### Searching crystals that contain germanium for a wanted maximum zone-centre phonon frequency without LO shift

Which of 12 crystals that contain germanium has a maximum zone-centre phonon frequency without LO shift of 232 cm⁻¹, within 20 cm⁻¹? We calculate the maximum zone-centre phonon frequency without LO shift with PET-OMat-S in UPET, one candidate at a time.

Here are the values of mean nearest-neighbour distance for the candidates, known from earlier calculations.

| candidate | mean nearest-neighbour distance (Å) |
|---|---|
| Mg2AgGe (F-43m) | 2.94 |
| Ta3GeSn2 (P3m1) | 2.71 |
| MnGeO3 (R3c) | 1.94 |
| Co2Pt2SiGe3 (Pm) | 2.38 |
| Mn3Co2NiGe6 (Cmmm) | 2.46 |
| Ge3PbSe8 (Cmmm) | 2.59 |
| Ti2Mo2Si3Ge (Pm) | 2.57 |
| GeSnO4 (Cmmm) | 1.95 |
| SrCaAl7Ge (P4mm) | 2.77 |
| CdGe4Te3Se2 (I4mm) | 2.73 |
| Au2Ge2Se5 (P-3m1) | 2.74 |
| Mo10Si3Ge3 (Fmm2) | 2.54 |

For crystals that contain germanium, earlier results point to an opposite trend: a larger mean nearest-neighbour distance mostly means a lower maximum zone-centre phonon frequency without LO shift. That trend guides our choice.

The search opens with GeSnO4, whose calculated maximum zone-centre phonon frequency without LO shift is 738 cm⁻¹. The value lies above the target, so we turn to Au2Ge2Se5, whose mean nearest-neighbour distance of 2.74 Å is larger. It comes out at 176 cm⁻¹. A linear estimate from the last two results suggests a mean nearest-neighbour distance of roughly 2.66 Å. Ta3GeSn2, with 2.71 Å, is the nearest candidate left, and its result is 231 cm⁻¹. That makes this crystal the one we wanted, and the search is done.